Selecting from crystals of space group Imm2 by mean nearest-neighbour distance

Of 14 crystals of space group Imm2, one was sought with a mean nearest-neighbour distance of 2.3207 Å, within 0.0300 Å. The mean nearest-neighbour distance was calculated candidate by candidate, using r2SCAN in VASP 6.6.1.

The mean atomic mass of each candidate was already known:

```
candidate    mean atomic mass (u)
Zn5SeS4                        53
Mg6Zn2Te7Se                    78
Zn2CdS3                        57
Sr2RuS2O2                      53
Mn2PbTe2Se                    109
TaReTe2S2                     114
SrTiGa2Pt2                    111
Ge9Sn                          77
BaSrTi2O6                      42
AlIn2As2P                      73
Hg5Te4Se                      159
TiTaVB3                        52
Si2Sn                          58
Si3Sn2O10                      32
```

Earlier results for crystals of space group Imm2 showed that those with a higher mean atomic mass mostly had a larger mean nearest-neighbour distance. This guided the choice of candidates.

1. Run 1 was on Zn2CdS3. The mean nearest-neighbour distance came to 2.3647 Å.
2. Too high, so a crystal with a lower mean atomic mass was taken next: Zn5SeS4 (mean atomic mass 53 u). It gave 2.3416 Å.

The value fell within the tolerance, so the search ended with this crystal.